Using PET-OMAD-S in UPET 0.3.1, we look for the pressure at which the lattice parameter a of ZrSi2O6 (C222) equals 5.1334 Å to within 0.0040 Å. The choice is limited to 0, 1.5, 3, 4.5 and 6 GPa. Runs at other settings are not possible.

At 0 GPa, the first calculation gives 5.1740 Å. The result so far is too high, and pressure usually shortens the lattice parameters. On that basis the search continues with 1.5 GPa, which returns 5.1518 Å. A straight line through the last two runs reaches the target at about 2.7 GPa. The nearest available setting is 3 GPa, which gives 5.1345 Å. This meets the target of 5.1334 Å within the tolerance, so no further runs are needed.